# Finding the pressure at which Li2O (antifluorite) reaches a target maximum zone-centre phonon frequency without LO shift

For Li2O (antifluorite), the pressure giving a maximum zone-centre phonon frequency without LO shift of 552.7 cm⁻¹ within 3.0 cm⁻¹ is located with PBEsol calculations in VASP 6.6.1. The accessible settings are limited to 0, 2.5, 5 and 10 GPa.

We start at 0 GPa, which gives 538.6 cm⁻¹. The first run used an extreme setting and gave a value below the target, so only settings on one side remain. The next is 5 GPa, which gives 569.0 cm⁻¹. A straight line through the last two runs reaches the target at about 2.3 GPa. The nearest available setting, 2.5 GPa, gives 554.0 cm⁻¹. This meets the target within tolerance, which ends the search.